Finding a crystal with a specified mean nearest-neighbour distance among crystals of space group P422

We ask which of 8 crystals of space group P422 has a mean nearest-neighbour distance of 2.6170 Å, within 0.0400 Å. We compute the mean nearest-neighbour distance for one candidate at a time with PBE in Quantum ESPRESSO 7.5. The table below lists the known mean atomic mass of each candidate.

| candidate | mean atomic mass (u) |
|---|---|
| HfTi2RuO8 | 41.94 |
| HfTi2GeO8 | 39.57 |
| TaNbTe8 | 129.47 |
| HfTi2MoO8 | 41.51 |
| TaNbSe8 | 90.56 |
| NbSbTe8 | 123.55 |
| HfTi2VO8 | 37.76 |
| Mn2In8CuAu | 107.41 |

In earlier results for crystals of space group P422, a higher mean atomic mass usually accompanies a larger mean nearest-neighbour distance. Candidates are chosen with this in mind.

The search begins with Mn2In8CuAu. Its mean nearest-neighbour distance is 2.8129 Å. Since the value is above the target, we try HfTi2RuO8, with a lower mean atomic mass of 41.94 u. This gives 1.9653 Å. The last two results define a straight line. It meets the target at a mean atomic mass of roughly 92.28 u. We take TaNbSe8 (90.56 u), the nearest candidate left, and obtain 2.5987 Å. This crystal is therefore the one sought, and the search ends.